Here I look among 10 crystals of space group P3m1 that contain phosphorus for one with a minimum direct gap of 1.413 eV within 0.060 eV, calculating each candidate in turn with HSE06@PBE in GPAW 26.7.0. Before these calculations, I relaxed the crystal structures with PBE. The table lists the mean atomic mass, which I already have for all candidates.

```
candidate	mean atomic mass (u)
B3P2N	18
Al2GaAsP2	43
In6AsP5	77
AlGa2As2P	58
Ga3InP4	56
Ga2AsP	61
Al6As5P	47
Al6AsP5	33
Ga6AsP5	54
Al6Sb2As3P	55
```

Earlier results for crystals of space group P3m1 that contain phosphorus show that those with a higher mean atomic mass mostly have a smaller minimum direct gap. I use this to choose the next candidate.

First I calculate Al2GaAsP2: 2.302 eV. The result is above the target. Next I try Ga2AsP, whose mean atomic mass is higher (61 u), and obtain 1.427 eV. With this I have found the crystal for the target of 1.413 eV after two runs.